Target: a net spin moment per atom of 0.658 μB, within 0.010 μB. Candidates: 10 crystals of space group Pmmm. Method: optB88-vdW in VASP 6.6.1, one candidate per run. Structures come from a prior relaxation with PBEsol. The density of states near the Fermi level of every candidate is known from earlier calculations:

```
candidate    DOS within 0.2 eV of the Fermi level (states/eV per atom)
Fe2CoNi4Pt                                                         0.7
MnFe2Ni2Pt3                                                        0.9
Mn3Co3Ni2N2                                                        1.0
CoNiCuPt                                                           1.3
MnCoNiPt                                                           1.1
FeCoNiPt                                                           0.7
Fe2CoNi2Pt3                                                        0.7
Fe2CoNi4Pd                                                         0.7
MnFe2CoNi4                                                         0.9
Fe2Ni2PdPt3                                                        0.9
```

In earlier results for crystals of space group Pmmm, those with a higher density of states near the Fermi level mostly have a smaller net spin moment per atom. The choice of candidate follows this trend.

For Fe2CoNi4Pd, the first candidate, the net spin moment per atom comes out as 1.257 μB. Since the result lies above the target, MnCoNiPt comes next, with a higher density of states near the Fermi level of 1.1 states/eV per atom. Its value is 1.087 μB. This is too high, so the next candidate has a higher density of states near the Fermi level: CoNiCuPt, at 1.3 states/eV per atom. It gives 0.654 μB. This crystal fits the target, and no further candidates are needed.